Among 9 crystals with the zinc-blende structure, a crystal is sought whose band gap is 1.205 eV, within 0.060 eV. Each candidate is calculated in turn with RPBE+D3, using GPAW 26.7.0. The table below gives the known mean atomic mass of every candidate.

| candidate | mean atomic mass (u) |
|---|---|
| GaSe | 74.35 |
| AlP | 28.98 |
| GaSb | 95.74 |
| AlAs | 50.95 |
| GaAs | 72.32 |
| BAs | 42.87 |
| SiC | 20.05 |
| CdTe | 120.00 |
| BP | 20.89 |

Within crystals with the zinc-blende structure, earlier data show that crystals with a higher mean atomic mass mostly have a smaller band gap. This is used to direct the search.

Starting with GaSe, the result is 0.000 eV. As the value is below the target, SiC is tried next, having a lower mean atomic mass (20.05 u). It yields 1.376 eV. A straight line through the last two results puts the target at a mean atomic mass of about 26.80 u. Of the candidates left, AlP comes nearest (28.98 u), and it gives 1.690 eV. The result for AlP moved away from the target, contrary to the rule of thumb. The mean atomic mass therefore does not decide the matter alone. The search continues. Since the result is too high, BAs is chosen next for its higher mean atomic mass of 42.87 u. The result is 1.236 eV. This crystal is the one sought, and the search ends here.